Screening crystals that contain nitrogen for a given effective hole mass

The aim is to find, among 11 crystals that contain nitrogen, a crystal with an effective hole mass of 0.249 mₑ, to within 0.050 mₑ. Each candidate is calculated in turn with PBE in SIESTA. Known minimum direct gaps from earlier calculations, one per candidate:

```
candidate,structure,minimum direct gap (eV)
Sc4InB2N7,Cm,0.892
Sc4AlIn2N7,R3m,1.738
InBN2,R3m,0.807
AlGaIn2N4,Cm,0.753
Sc4InN5,R-3m,1.426
YGaN2,Pmc2_1,1.381
LaTaN2F2,Cmc2_1,2.600
YAl2InN4,Pm,1.706
Al4N3F3,C2,3.039
Al2GaInN4,Pm,1.674
Al6P5N,P31m,1.561
```

Guide for the choice: in earlier results for crystals that contain nitrogen, crystals with a larger minimum direct gap have mostly had a larger effective hole mass.

Starting with YAl2InN4, I obtain 1.323 mₑ. That is too high, so I turn to a crystal with a smaller minimum direct gap: InBN2, at 0.807 eV. It gives 0.308 mₑ. The linear estimate from the last two runs is a minimum direct gap near 0.755 eV. The closest remaining candidate is AlGaIn2N4, at 0.753 eV. It gives 0.266 mₑ. This crystal meets the target, which ends the search after three runs.